LiAlO2 (R3m): finding the share of Al replaced by Ga for a given band gap

Target: a band gap of 5.2 eV for LiAlO2 (R3m), within 0.1 eV. Variable: share of Al replaced by Ga. Method: G0W0@HSE06 in VASP. A relaxation with r2SCAN preceded these calculations. Only the following settings are available: 0, 33.3, 66.7 and 100 %.

First run: 100 %, giving 3.6 eV. The first run used a setting at one end of the range. Its result was too low. Only settings on one side remain. The next run uses 66.7 % and gives 4.1 eV. The last step went the right way but not far enough. The next run is at 33.3 %, further on. It gives 4.5 eV. Not far enough yet. Continuing in the same direction, the run at 0 % gives 5.2 eV. The tolerance is met. The search stops here.